The question is which of 8 crystals of four elements has a minimum direct gap of 1.563 eV, within 0.100 eV. The minimum direct gap is calculated for one candidate at a time with r2SCAN in VASP.

Values of the mean nearest-neighbour distance from earlier calculations are available for all candidates and are collected below.

```
candidate     structure  mean nearest-neighbour distance (Å)
Zn2BeHg3Se6          Cm                                2.441
Sr2AlSbO6         Fm-3m                                2.087
BaSrBi2O6            Cm                                2.238
Sn8Pb2Te5Se5         Cm                                2.932
Al5GaSb3As3        P3m1                                2.525
Ba3ZrTi2O9         Cmm2                                2.117
CdHClO           P6_3mc                                1.731
Sc3AgAs2Te2       P-4m2                                2.697
```

Earlier results for crystals of four elements show that those with a larger mean nearest-neighbour distance mostly have a smaller minimum direct gap. This guides the choice of candidates.

1. For Sr2AlSbO6, the first candidate, the result is 3.017 eV.
2. Because the result lies above the target, the choice falls on a crystal with a larger mean nearest-neighbour distance, namely Al5GaSb3As3 (2.525 Å). The calculated value is 0.285 eV.
3. On a linear estimate from the last two results, the target corresponds to a mean nearest-neighbour distance of about 2.320 Å. The nearest remaining candidate is BaSrBi2O6, with 2.238 Å. It gives 1.253 eV.
4. Joining the last two results by a straight line places the target near a mean nearest-neighbour distance of 2.146 Å. Among the candidates left, Ba3ZrTi2O9 (2.117 Å) is the closest, and its calculation yields 2.835 eV.

The search is concluded without a match. On the basis of the results so far and the rule guiding the search, the desired crystal should have a mean nearest-neighbour distance between 2.117 Å and 2.238 Å, yet none of the untried candidates falls within that interval. The closest result was that of BaSrBi2O6, at 1.253 eV.